## Finding the pressure at which NaYS2 (R-3m) reaches a set transverse speed of sound

At which pressure does the transverse speed of sound of NaYS2 (R-3m) reach 3.193 km/s, within 0.010 km/s? I answer this with PBEsol calculations in Quantum ESPRESSO 7.5. In this workflow I am limited to the settings 0, 0.5, 1 and 2 GPa.

I start at 0 GPa, which gives 3.102 km/s. Run one was made at the extreme setting and fell short of the target. With the remaining settings all on one side, 1 GPa came next. Its result was 3.169 km/s.

The last step went the right way but not far enough, so I run further on at 2 GPa. It gives 3.227 km/s. Between the neighbouring settings 1 GPa and 2 GPa the result passes 3.193 km/s, but it lands within the tolerance at neither. The nearest result is 3.169 km/s, at 1 GPa. A straight-line estimate places the target at about 1.41 GPa.